The question considered here is which of 11 crystals of space group Ama2 that contain oxygen has a formation energy of −1.674 eV/atom, within 0.040 eV/atom. The formation energy is calculated for one candidate at a time with PBE+U in VASP. For each of the candidates, the volume per atom is already known from previous calculations and is shown below.

\begin{tabular}{lr}
\hline
candidate & volume per atom (Å³) \\
\hline
V3CrO4F4 & 11.49 \\
Na2Mn2Si2O7 & 13.62 \\
VMnO2F2 & 12.14 \\
KMnAgO2 & 16.93 \\
Mn2PbO4 & 16.41 \\
VAuO2 & 12.99 \\
Fe2SnBi3O8 & 16.73 \\
CaFe2Sb3O8 & 16.32 \\
Na2Co2Ge2O7 & 13.90 \\
Tl2Co2Si2O7 & 14.84 \\
VGe2PbO7 & 14.67 \\
\hline
\end{tabular}

Among crystals of space group Ama2 that contain oxygen, a larger volume per atom has generally gone together with a higher formation energy in earlier results, and the search makes use of this.

1. Starting with KMnAgO2, one obtains a formation energy of −1.262 eV/atom.
2. Since the value is too high, Tl2Co2Si2O7 is calculated next, its volume per atom (14.84 Å³) being smaller. The result is −2.118 eV/atom.
3. A straight line through the last two results places the target at a volume per atom of about 15.92 Å³. Of the remaining candidates, CaFe2Sb3O8 comes nearest (16.32 Å³), and it gives −1.915 eV/atom.
4. The value lies below the target. The search therefore turns to Fe2SnBi3O8, whose volume per atom of 16.73 Å³ is larger, and obtains −1.604 eV/atom.
5. On a linear estimate from the two most recent results, the target corresponds to a volume per atom near 16.64 Å³. The closest remaining candidate is Mn2PbO4, at 16.41 Å³. Its result is −1.658 eV/atom.

This crystal therefore meets the requirement, and the search ends.